### Search over uniaxial strain along z for a target pressure in Cu (fcc)

Calculations with r2SCAN in the unnamed code were run to find the uniaxial strain along z that brought the pressure of Cu (fcc) to 2.6 GPa within 0.2 GPa. The calculations could be set up at -3, -2.5, -2, -1.5, -1 and −0.5 % and at no other settings.

At −3 %, the initial run yielded 5.4 GPa. The last result was too high. The next setting, −2.5 %, was chosen on the side indicated by the fact that stretching a crystal lowers the pressure in it. It gave 4.4 GPa.

By linear estimate from the two latest runs, the target lay near −1.60 %. The next run used −1.5 % and gave 2.6 GPa. That value lay within the tolerance, and the search was closed.

The runs described above are listed below in the order in which they were carried out.

| strain (%) | pressure (GPa) |
|---|---|
| −3 | 5.4 |
| −2.5 | 4.4 |
| −1.5 | 2.6 |